# The volume per atom of crystals of space group Pmn2_1 that contain tellurium and the search for a target value

Among 11 crystals of space group Pmn2_1 that contain tellurium, we look for one whose volume per atom comes to 32.98 Å³, with a tolerance of 0.80 Å³. We compute the volume per atom candidate by candidate, using PBE in VASP. Before the search, we collect the known mean atomic mass of every candidate in a table.

| candidate | mean atomic mass (u) |
|---|---|
| Ta2Nb2TeC2S | 91 |
| MoTeSe | 101 |
| MgCdTe2 | 98 |
| Ga2TeS | 75 |
| CdPbTe2 | 144 |
| MnCdTe2 | 106 |
| RuTeSe | 103 |
| HgCdTe2 | 142 |
| ZnCdTe2 | 108 |
| CrTeC | 64 |
| MgZnTe2 | 86 |

Among crystals of space group Pmn2_1 that contain tellurium, a higher mean atomic mass mostly goes with a larger volume per atom, according to earlier results. This guides which candidate I pick next.

For the first candidate, CrTeC, we obtain 15.41 Å³. Because the result is too low, we move to a higher mean atomic mass and choose ZnCdTe2 (108 u). Its result is 32.81 Å³. The search stops here, after two runs, because this crystal meets the target closely enough.